Strain along [001] under uniaxial stress as a handle on the density of BaSrTi2O6 (Pmm2)

Let's find, for BaSrTi2O6 (Pmm2), the strain along [001] under uniaxial stress at which the density is 5.541 g/cm³, allowing 0.004 g/cm³ either way. The calculations are done with PBEsol in Quantum ESPRESSO. Our options for the calculation are 0, +0.8, +1.6 and +2.4 %. Any answer has to be one of these.

First we try 0 %, which gives 5.631 g/cm³. We are too high at this point. The physics helps here: stretching a crystal usually lowers its density. So we move to +1.6 %, and that gives 5.574 g/cm³. Put a straight line through the last two results and it crosses the target around +2.53 %. The closest setting on offer is +2.4 %, which gives 5.542 g/cm³. Close enough to 5.541 g/cm³, and the search ends after three runs.